For HfC (rock salt), which biaxial strain in the (001) plane brings the maximum zone-centre phonon frequency without LO shift to 391.69 cm⁻¹, give or take 4.00 cm⁻¹? We find out by running PET-OMat-S in UPET. Keep in mind that the runs are limited to -2.4, -1.6, -0.8 and 0 %.

Starting at 0 %, we obtain 367.90 cm⁻¹.

We started at the edge of the range and landed too low. From here the search can only go one way, so we try -1.6 %. This gives 423.06 cm⁻¹.

Going by a straight line through the two latest runs, the target sits at about -0.69 %. We run at -0.8 % and obtain 393.96 cm⁻¹.

This lands close enough to 391.69 cm⁻¹, and we stop.